In this part we want to find the share of Bi replaced by Sb at which the density of states near the Fermi level of NiBi (NiAs type) reaches 0.610 states/eV per atom, within 0.005 states/eV per atom. To answer this we ran calculations with PBEsol in GPAW. Our choice was restricted to the settings we could actually run, which were 0, 16.7, 50, 83.3 and 100 %.

The first run, at 0 %, gives 0.624 states/eV per atom. The value from the first run, at the extreme setting, was too high. With only one direction left to go, we moved on to 16.7 %. This run gave 0.612 states/eV per atom. That is within the tolerance, so the search stops here.